## Setting the volume per atom of Ge (P6_3/mmc) by varying the biaxial strain in the (0001) plane

Using PBE in CP2K 2026.2, we search for the biaxial strain in the (0001) plane at which the volume per atom of Ge (P6_3/mmc) equals 23.606 Å³, give or take 0.060 Å³. Calculations are available only at -3, -2, -1 and 0 %, so the answer has to be one of these settings.

We begin at 0 % and obtain 24.040 Å³. -1 % is the next choice: the value is too high, and stretching a crystal usually gives it more volume. It yields 23.622 Å³. Since this is within the tolerance of the target value, the search is complete after two runs.